The search concerns which of 13 crystals that contain tellurium has a density of 5.60 g/cm³ to within 0.10 g/cm³. Candidates are evaluated one by one using r2SCAN in VASP 6.6.1. The following table gives the mean atomic mass of each candidate, which is known in advance.

| candidate | structure | mean atomic mass (u) |
|---|---|---|
| CdTe | zinc blende | 120 |
| Cd5HgTe3S3 | P3m1 | 103 |
| Zn4TeS3 | Cm | 61 |
| GeSnSb2Te4Se | Cm | 114 |
| MgZn2CdTe4 | P-4m2 | 97 |
| CsNa2CuTe2 | P4mm | 83 |
| Hg2PbTe2S | P3m1 | 149 |
| Cd2TeSe | P4/mmm | 108 |
| GaIn3Te3Se | Cm | 109 |
| Cd6TeS5 | P31m | 80 |
| SnPb5Te6 | C2/m | 160 |
| Al2Te3 | I4_1md | 87 |
| Ga2TeS | P4/mmm | 75 |

Earlier results for crystals that contain tellurium show that a higher mean atomic mass mostly goes with a higher density, and this trend is used to guide the choice of candidates.

The search begins with CsNa2CuTe2, for which a density of 3.68 g/cm³ is calculated.

The value falls short of the target, so a candidate with a higher mean atomic mass is chosen. For CdTe (120 u), 5.65 g/cm³ is obtained.

This crystal is therefore the one sought, and the search was ended after two runs.